## Target effective electron mass search in crystals that contain gallium

This search goes through 14 crystals that contain gallium, calculating the effective electron mass of each in turn with r2SCAN in VASP, until one reaches 0.218 mₑ within 0.020 mₑ.

From earlier calculations, each candidate has a known band gap:

```
candidate            band gap (eV)
AlGa3PN3 (Cm)                  0.4
Sc3Ga3In2N8 (Pm)               1.7
YGa2InN4 (I-4)                 1.7
AlGa2Cd3As3Se3 (Cm)            1.0
Ga3In3As5P (P1)                0.5
Ga3SbAsP (Imm2)                0.7
AlGaAg2Te4 (I-4)               1.1
Lu3GaO6 (R3)                   4.4
Mg3Zn3Ga4N8 (C2)               1.5
Sc5GaN6 (Amm2)                 1.1
AlGa2InSb4 (P-42m)             0.5
HfAlGaMoO8 (Cm)                2.0
AlGaTe2 (I4/mcm)               0.6
Ga4SbAsP2 (P-42m)              0.6
```

Earlier results for crystals that contain gallium show that those with a larger band gap mostly have a larger effective electron mass. This guides the choice.

For AlGa2Cd3As3Se3, the first candidate, the effective electron mass is 0.073 mₑ. With the value too low, AlGaAg2Te4 is tried next for its larger band gap of 1.1 eV. Result: 0.114 mₑ. Since the result falls short of the target, Mg3Zn3Ga4N8 follows, with a larger band gap of 1.5 eV, and yields 0.157 mₑ. Linear estimate: a band gap near 2.1 eV. The closest remaining candidate is HfAlGaMoO8 at 2.0 eV, which yields 2.007 mₑ. Too high. Turning to a smaller band gap, the next candidate is Sc3Ga3In2N8 (1.7 eV), which gives 0.232 mₑ. That matches the target of 0.218 mₑ, so this is the crystal the search was looking for. Total: five runs.